# Screening crystals of space group P3m1 for a target mean nearest-neighbour distance

Using VASP 6.6.1 with LAK, the mean nearest-neighbour distance is calculated for one of 12 crystals of space group P3m1 after another, until one comes within 0.03 Å of 2.48 Å.

Below is the mean atomic mass of each candidate, known beforehand.

<table>
<tr><th>candidate</th><th>mean atomic mass (u)</th></tr>
<tr><td>Hg2AsCl</td><td>128</td></tr>
<tr><td>Al3Sb2As</td><td>67</td></tr>
<tr><td>LuScO3</td><td>54</td></tr>
<tr><td>Si3Ge2Sn</td><td>58</td></tr>
<tr><td>Al2GaN3</td><td>28</td></tr>
<tr><td>Al2GaP3</td><td>36</td></tr>
<tr><td>Si4GeC</td><td>33</td></tr>
<tr><td>AlGa5N6</td><td>38</td></tr>
<tr><td>YAl2N3</td><td>31</td></tr>
<tr><td>Al3AsN2</td><td>31</td></tr>
<tr><td>Al2GaAs3</td><td>58</td></tr>
<tr><td>AlB2PN2</td><td>18</td></tr>
</table>

As a guide, earlier results show that crystals of space group P3m1 with a higher mean atomic mass mostly have a larger mean nearest-neighbour distance.

First up is AlGa5N6, with a result of 1.95 Å. That is too low, so the next candidate has a higher mean atomic mass: Al3Sb2As, with 67 u. It gives 2.60 Å. Since the result is above the target, a crystal with a lower mean atomic mass comes next. Al2GaAs3, at 58 u, gives 2.48 Å. The result falls within the tolerance, so this crystal is the answer and no more candidates need checking.